The task is to find the thickness of a film with (001) faces at which VB (Cmcm) has a work function of 3.923 eV, to within 0.010 eV. The calculations use PBE in Quantum ESPRESSO. The calculations can be set up for the following settings and no others: 4.5, 5.9, 7.4 and 8.9 Å.

At 7.4 Å, the first calculation yields 3.974 eV. Since the value is too high and the direction is unknown, we try 4.5 Å. This gives 4.151 eV.

That step went in the wrong direction. A run at 8.9 Å, on the opposite side, yields 3.928 eV. The value is close enough to the target, so the search ends after three runs.